An in-plane stress of -4.74 GPa, within 0.80 GPa, was sought for BaCaTi2O6 (Pmm2) by varying the biaxial strain in the (100) plane. All runs were performed with r2SCAN in the unnamed code. Runs are restricted to the settings -2.4, -1.2, +1.2 and +2.4 %.

Initially, a value of -6.80 GPa was obtained at -2.4 %. Because more stretching needs more tensile stress, a value that is too low indicates on which side the next setting should lie. Accordingly, +1.2 % was tried, with a result of 2.21 GPa. A linear estimate from the last two runs places the target near -1.6 %. The run was made at -1.2 %, the closest setting available, and gave -3.00 GPa. The search was concluded without success. Neighbouring settings -2.4 % and -1.2 % give results on either side of -4.74 GPa, but outside the tolerance. A linear estimate puts the target at roughly -1.7 %, while the best available result is -3.00 GPa, for -1.2 %.